Our question concerns MgGeN2 (P3m1): which pressure yields a change in volume per atom of -2.773 % within 0.200 %? We proceed by running PBEsol calculations in VASP. Calculations are available only at 2, 4, 6 and 8 GPa, so the answer has to be one of these settings.

The first run, at 8 GPa, gives -4.994 %. Too low at the outermost setting: the remaining candidates all lie on one side. Moving to 4 GPa, we obtain -2.664 %.

That is close enough to -2.773 %, and the search stops after two runs. Interpolation between the calculated points puts the setting for exactly -2.773 % at about 4.19 GPa.